### Strain along [100] under uniaxial stress needed for a given density in W3Mo (P2/m)

At what strain along [100] under uniaxial stress does the density of W3Mo (P2/m) come to 16.682 g/cm³, within a tolerance of 0.006 g/cm³? Calculations with SevenNet-l3i5 in SevenNet 0.13.0 are used to find out. Calculations for this entry are available only at -1.5, -0.75, 0, +0.75 and +1.5 %.

The first run, at 0 %, gives 16.654 g/cm³. The value so far is too low, and since stretching a crystal usually lowers its density, the next setting to try is −0.75 %, which gives 16.682 g/cm³. The result lies within the allowed deviation from the target, so the search ends after two runs.